Calculations with rev-vdW-DF2 in CP2K 2026.2 determine at which pressure the volume per atom of LaSe (rock salt) reaches 27.346 Å³ within 0.100 Å³. Runs exist for 0, 1.5, 3 and 6 GPa and for no other setting.

The calculation at 6 GPa comes first and gives 26.495 Å³. The current value is too low, and pressure lowers the volume per atom. Accordingly, 1.5 GPa is tried next and yields 27.865 Å³. A straight line through the last two runs reaches the target at about 3.2 GPa. The nearest available setting, 3 GPa, gives 27.366 Å³. This meets the target within tolerance, which ends the search.

For reference, the complete sequence of runs is tabulated below.

| pressure (GPa) | volume per atom (Å³) |
|---|---|
| 6 | 26.495 |
| 1.5 | 27.865 |
| 3 | 27.366 |